This entry records a search over biaxial strain in the (111) plane for MgO (rock salt). The target is a static permittivity of 9.38, within 0.10, and each run is a PBEsol calculation in VASP 6.6.1. The available runs cover -1.5, 0, +1.5 and +3 % and nothing in between.

My first calculation is at 0 %. It gives 10.00. That is too high, and one run does not tell me which way to go, so I try +3 % next. It gives 11.79. From a straight line through the last two runs I expect the target near −1.0 %, so I go to −1.5 %, the closest available. The result is 9.33. This result meets the target within the tolerance, and three runs were enough.